**Search over thickness of a film with (11-20) faces for a target ionisation energy of ZnHg2SeS2 (P3m1)**

At which thickness of a film with (11-20) faces does the ionisation energy of ZnHg2SeS2 (P3m1) reach 5.704 eV, within 0.008 eV? PBE calculations in GPAW 26.7.0 answer this. You can run the calculation at 4.2, 6.2, 8.3 and 10.4 Å, but at no other setting.

We start at 8.3 Å and obtain 5.667 eV. That is too low, and one run does not show which way to go, so a second run follows at 6.2 Å: 5.671 eV. Right direction, too small a step. The next run is further on, at 4.2 Å, and gives 5.700 eV. The result is close enough to 5.704 eV, and the search ends here.